## Finding a suitable mean nearest-neighbour distance among crystals that contain scandium

Among 11 crystals that contain scandium, we search for one whose mean nearest-neighbour distance equals 2.82 Å to within 0.03 Å. Each candidate is calculated in turn with MACE-MPA-0 in MACE.

The table below lists the mean atomic mass of each candidate, which is already known.

\begin{tabular}{lr}
\hline
candidate & mean atomic mass (u) \\
\hline
ScAlO3 (Cm) & 23.99 \\
Sc2Ga2P3N (I4/mmm) & 42.04 \\
KScTaAlO6 (P4mm) & 38.80 \\
Sc3Ga2InN6 (Cm) & 39.43 \\
La2YScO6 (P2\_1/c) & 50.77 \\
ScPdSb (half-Heusler) & 91.05 \\
Sc2Ge2Te4Se (Cm) & 91.62 \\
YSc6GaN8 (Pmm2) & 33.78 \\
LaScFeBiO6 (R3) & 54.47 \\
Sc3AlGa2N6 (C2/m) & 32.11 \\
La2YScO6 (P4/mmm) & 50.77 \\
\hline
\end{tabular}

For crystals that contain scandium, earlier results indicate that the mean nearest-neighbour distance is mostly larger where the mean atomic mass is higher. This relation helps in choosing which candidate to try. Starting with Sc2Ga2P3N, we obtain a mean nearest-neighbour distance of 2.31 Å. Since the value is too low, we move to a crystal with a higher mean atomic mass, namely ScPdSb at 91.05 u. Its result is 2.76 Å. As the value is too low, the next candidate should have a higher mean atomic mass. For Sc2Ge2Te4Se, with 91.62 u, the calculation gives 2.81 Å. The search thus ends with this crystal, which matches the target of 2.82 Å within the tolerance. In total it took three runs.